The goal is a surface energy of 1.71 J/m², within 0.05 J/m², among 12 films that contain tin. The candidates are calculated one by one with LDA in CP2K.

We start from the mean nearest-neighbour distance of each candidate, which earlier calculations provide, as shown in the following table.

\begin{tabular}{lrrr}
\hline
candidate & crystal structure & film & mean nearest-neighbour distance (Å) \\
\hline
Ag3Sn(100) & Pmmn & 4.8 Å & 2.888 \\
CaSnO3(10-11) & R-3 & 18.2 Å & 2.058 \\
GeSn2C(11-20) & R3m & 7.8 Å & 2.238 \\
CoSn(10-10) & P6/mmm & 10.5 Å & 2.516 \\
Sn2SeS(100) & Pmn2\_1 & 4.1 Å & 2.636 \\
Sn3Te2Se(010) & C2/m & 6.6 Å & 2.960 \\
Ni3Sn(0001) & P6\_3/mmc & 8.4 Å & 2.474 \\
SnC(11-20) & R-3m & 3.5 Å & 1.750 \\
SnPb4Se5(010) & R-3m & 6.4 Å & 2.770 \\
MgSnN2(11-20) & R3m & 5.1 Å & 1.969 \\
Sn2TeSe(100) & C2/m & 21.3 Å & 2.923 \\
MgSnO3(0001) & R-3 & 18.8 Å & 2.000 \\
\hline
\end{tabular}

The choice is guided by a pattern seen in earlier results for films that contain tin: a larger mean nearest-neighbour distance mostly comes with a lower surface energy. For Ni3Sn(0001), the first candidate, the calculation yields 1.84 J/m². The target lies below this value. The next crystal should have a larger mean nearest-neighbour distance, and CoSn(10-10), at 2.516 Å, is chosen. Its result is 1.75 J/m². This crystal meets the tolerance, and the search closes after two runs.